## Finding the biaxial strain in the (0001) plane that gives GeTe (R3m) a chosen volume per atom

The aim here is to find the biaxial strain in the (0001) plane that gives GeTe (R3m) a volume per atom of 27.94 Å³ within 0.05 Å³. All calculations were done with r2SCAN in GPAW. Only -2, -1, 0, +1 and +2 % can be used as settings.

I started at 0 %, which gives 27.68 Å³.

At this point the result was too low. It is known that stretching a crystal usually gives it more volume, so the next run used +1 % and gave 27.94 Å³.

That is close enough to the target of 27.94 Å³, and no further runs were needed.